# Finding the biaxial strain in the (0001) plane at which Al4C3 (R-3m) reaches a target volume per atom

Using PBE+D3 in CP2K 2026.2, we search for the biaxial strain in the (0001) plane at which the volume per atom of Al4C3 (R-3m) equals 11.69 Å³ within 0.03 Å³. The settings you can choose from are -1.6, -0.8, 0, +0.8 and +1.6 %, and nothing in between can be run.

Starting at 0 %, we obtain 11.38 Å³. So far the value is too low. Since stretching a crystal usually gives it more volume, the next run uses +1.6 %, which gives 11.70 Å³. We are within the tolerance now, so the search stops here after two runs.